# Crystals of space group C2/m: screening by mean nearest-neighbour distance

Which of 12 crystals of space group C2/m has a mean nearest-neighbour distance of 2.3701 Å, within 0.0300 Å? To answer this, the mean nearest-neighbour distance is computed for each candidate in turn, with PBE in the unnamed plane-wave code. The candidates and their known mean atomic mass are listed below.

\begin{tabular}{lr}
\hline
candidate & mean atomic mass (u) \\
\hline
AlNi & 42.8 \\
HfNbN2 & 74.9 \\
Si5Ge & 35.5 \\
NaVO2 & 26.5 \\
Ta2MnCrW2 & 139.4 \\
GeSnTe2 & 111.6 \\
Fe4NiPtB6 & 45.2 \\
NiPtW2 & 155.4 \\
In2Ag3BiO6 & 71.5 \\
Hf5Nb2N7 & 84.0 \\
NaLi3H8Cl4O4 & 12.9 \\
Ta6SiC5 & 97.8 \\
\hline
\end{tabular}

In selecting candidates, use was made of the observation that crystals of space group C2/m with a higher mean atomic mass mostly have a larger mean nearest-neighbour distance, according to earlier results.

1. For the first candidate, GeSnTe2, the mean nearest-neighbour distance comes out as 3.0462 Å.
2. Since the result is too high, AlNi is chosen next for its lower mean atomic mass of 42.8 u. Its calculated value is 2.4200 Å.
3. A linear estimate based on the two most recent results suggests a mean atomic mass near 37.3 u. Calculated next is Si5Ge, the nearest remaining at 35.5 u, giving 2.3746 Å.

This crystal is therefore the one sought.